PBE calculations in Quantum ESPRESSO, one candidate at a time, are used to find which of 13 crystals that contain manganese reaches a maximum atomic spin moment of 3.821 μB within 0.070 μB.

Previously calculated mean nearest-neighbour distances of the candidates are given below.

| candidate | mean nearest-neighbour distance (Å) |
|---|---|
| MnCoSi (Pnma) | 2.3427 |
| MnCO3 (R-3c) | 1.4795 |
| MnCoTeSe (P3m1) | 2.5891 |
| Mn2CdTe3 (P-6m2) | 2.9257 |
| Ca2TiMnO6 (P4/mmm) | 2.0444 |
| MnPtTe2 (P-3m1) | 2.8005 |
| Mn3Ru3Ge2 (Amm2) | 2.5701 |
| MnPbO4 (Cmmm) | 1.9617 |
| MnFe2Ni7Pt2 (Pmmm) | 2.5401 |
| SrMnPb2 (I4/mmm) | 3.1024 |
| MnAlAu2 (Heusler) | 2.7655 |
| BaSrMn2O6 (P-3m1) | 2.0895 |
| MnNiSb (half-Heusler) | 2.5591 |

Earlier results for crystals that contain manganese show that a larger mean nearest-neighbour distance mostly goes with a larger maximum atomic spin moment, which guides the choice.

BaSrMn2O6 is tried first, with a maximum atomic spin moment of 2.436 μB.

Too low. A larger mean nearest-neighbour distance is needed, so Mn2CdTe3 (mean nearest-neighbour distance 2.9257 Å) is calculated, giving 4.179 μB.

Linear estimation suggests a mean nearest-neighbour distance of about 2.7540 Å. Among those left, MnAlAu2 (2.7655 Å) is closest, with a result of 3.814 μB.

The search stops here: this is the crystal sought.